# The biaxial strain in the (0001) plane at which AlBN2 (R3m) reaches the wanted elastic constant C44

In this part we want to find the biaxial strain in the (0001) plane at which the elastic constant C44 of AlBN2 (R3m) reaches 120.7 GPa, within 0.4 GPa. To answer this we ran calculations with PBEsol in Quantum ESPRESSO. The runs were limited to -1.6, -0.8, 0, +0.8 and +1.6 %, so no other settings were available to us.

The first run, at -1.6 %, gives 115.2 GPa. The value from the first run, at the extreme setting, was too low. With only one direction left to go, we moved on to -0.8 %. This run gave 118.1 GPa.

A straight line through the last two runs reaches the target at about -0.08 %. The nearest setting we can use is 0 %, and it gives 120.5 GPa. That lies within the tolerance of the target, so no more runs are needed.